The search concerned AlGaAsN (P3m1): at which biaxial strain in the (0001) plane would its volume per atom be 15.49 Å³, within 0.04 Å³? It was carried out with LDA in SIESTA. Calculations could be performed at -3, -2, -1 and 0 %, and at these settings alone.

The value obtained in the first run, at 0 %, was 16.24 Å³. So far the result had been too high. It is known that stretching a crystal usually gives it more volume. The search therefore moved to -2 %, and this gave 15.74 Å³. By a linear estimate through the last two points, the target lay at about -3.0 %. At -3 %, the nearest setting that could be used, the result was 15.50 Å³. With this value inside the tolerance, the search was complete after three runs.